### Exercise: adjusting the pressure to set the mean nearest-neighbour distance of HfTiN2 (P4/mmm)

The task is to find the pressure at which HfTiN2 (P4/mmm) has a mean nearest-neighbour distance of 2.192 Å, within 0.001 Å. The calculations are carried out with PBE in Quantum ESPRESSO. Calculations can only be run at the following settings: 0, 2, 4 and 6 GPa.

We start at 0 GPa, which gives 2.205 Å. The value so far is too high. Since pressure usually brings the atoms closer together, the next setting should be 4 GPa, which gives 2.194 Å. The direction was right but the step too short, so we continue to 6 GPa, which gives 2.189 Å. Between 4 GPa and 6 GPa the result passes through 2.192 Å, but neither setting gives a value within the tolerance. The nearer one is 4 GPa, with 2.194 Å. On a straight line between the two results, the target would sit at approximately 4.8 GPa.